Tuning the mean nearest-neighbour distance of MnCuSb (I-4m2) by strain along [100] under uniaxial stress

The aim was to find the strain along [100] under uniaxial stress at which the mean nearest-neighbour distance of MnCuSb (I-4m2) came to 2.583 Å, within 0.002 Å. The runs used PBEsol in VASP. Only a fixed set of settings was available for the simulations: -4.5, -3, -1.5 and 0 %.

Starting at 0 %, the calculation returned 2.589 Å. The value so far was too high. Since stretching a crystal usually moves its atoms apart, the next run used -3 %, which gave 2.572 Å.

A linear estimate from the last two runs put the target near -1.1 %, so the run was made at -1.5 %, the closest setting available. It gave 2.579 Å. Neither of the two neighbouring settings, -1.5 % and 0 %, gave a result within the tolerance, even though 2.583 Å lay between their values. The best of them was -1.5 %, with 2.579 Å. A straight line between the two results met the target at roughly -0.9 %.